**Searching among iron-doped crystals for a given change in volume per atom**

We now seek, among 13 iron-doped crystals, a crystal with a change in volume per atom of -1.01 %, allowing 0.05 %. The change in volume per atom is obtained with EAM in LAMMPS 22 Jul 2025 for one candidate after another.

Previous calculations provide the distance to the site's neighbours for all candidates. They are shown in the table that follows.

```
candidate  crystal structure                      defect  mean distance to neighbours (Å)
Ag                       fcc  Fe-doped, cell of 27 atoms                           2.8494
Al                       fcc  Fe-doped, cell of 36 atoms                           2.8121
CoNi2                 I4/mmm  Fe-doped, cell of 27 atoms                           2.4952
TaNi5                  F-43m  Fe-doped, cell of 24 atoms                           2.7573
Ni3Pt             Cu3Au type  Fe-doped, cell of 32 atoms                           2.5312
TiPt3             Cu3Au type  Fe-doped, cell of 32 atoms                           2.7526
NiCu                 WC type  Fe-doped, cell of 36 atoms                           2.5372
MgAuPd6               P4/mmm  Fe-doped, cell of 32 atoms                           2.7345
ZrCo2            cubic Laves  Fe-doped, cell of 24 atoms                           2.4441
Mo                       bcc  Fe-doped, cell of 32 atoms                           2.6907
Co13Pt3                P-6m2  Fe-doped, cell of 48 atoms                           2.5178
AgPt3             Cu3Au type  Fe-doped, cell of 32 atoms                           2.7138
NiCu6Pt               P4/mmm  Fe-doped, cell of 32 atoms                           2.5334
```

The choice is guided by what earlier results show for iron-doped crystals: a larger distance to the site's neighbours usually comes with a smaller change in volume per atom.

First we calculate Fe-doped CoNi2, which gives 0.09 %. Since the value is too high, the next candidate is Fe-doped Al, with a larger distance to the site's neighbours of 2.8121 Å. Its result is -0.85 %. Too high. Following the rule of thumb, we choose Fe-doped Ag, whose distance to the site's neighbours of 2.8494 Å is larger, and find -1.02 %. Its result lies within the tolerance of the target, so this is the crystal sought, found after three runs.